# Setting the mean nearest-neighbour distance of AlGa2InO6 (R3) by adjusting the biaxial strain in the (0001) plane

I want the biaxial strain in the (0001) plane at which AlGa2InO6 (R3) has a mean nearest-neighbour distance of 1.911 Å, to within 0.003 Å. To find it, I run PBEsol calculations in ABINIT. Only the following settings can be computed: -2.4, -1.2, 0, +1.2 and +2.4 %.

I start at 0 %, which gives 1.935 Å. With the value too high, I use the fact that stretching a crystal usually moves its atoms apart and pick -1.2 % next. This gives 1.922 Å. A linear estimate from the last two runs puts the target at about -2.2 %. I use the nearest setting, -2.4 %, and obtain 1.911 Å. At -2.4 % I obtain 1.911 Å, which is close enough to 1.911 Å. The search took three runs.

All runs from the steps above are listed below in the order I made them.

```
strain (%)  mean nearest-neighbour distance (Å)
0                                         1.935
-1.2                                      1.922
-2.4                                      1.911
```